The aim here is to find the strain along [1-100] under uniaxial stress at which TiSiC2 (P3m1) has a longitudinal speed of sound of 8.692 km/s, to within 0.010 km/s, using PBEsol in Quantum ESPRESSO. We can run calculations at -1, 0, +1 and +2 %, and at no other settings.

The search begins at +1 %, with a result of 8.770 km/s. The result lies above the target. To learn which way to go, we add a run at −1 %, which gives 8.915 km/s. From a linear estimate based on the last two runs, the target lies at about +2.1 %. Running at +2 %, the nearest available setting, yields 8.687 km/s. That is within the tolerance, so the search stops here.

The table below lists all of these runs in the order in which they were made.

```
strain (%)  longitudinal speed of sound (km/s)
1                                        8.770
−1                                       8.915
2                                        8.687
```